### Which biaxial strain in the (001) plane brings GaInN2 (P-4m2) to the target density?

This part looks for the biaxial strain in the (001) plane that gives GaInN2 (P-4m2) a density of 6.61 g/cm³, within 0.01 g/cm³. All runs use PET-OMAD-S in UPET 0.3.1. The workflow supports runs at -0.5, 0, +0.5 and +1 % and at no other settings.

Our first run is at -0.5 % and gives 6.64 g/cm³. So far the result is too high. We know that stretching a crystal usually lowers its density, and that points the search toward +0.5 %. The run with +0.5 % gave 6.58 g/cm³. A straight line through the last two runs reaches the target at about 0.00 %. The nearest available setting is 0 %, which gives 6.61 g/cm³. This is close enough to the target of 6.61 g/cm³, and the search ends after three runs.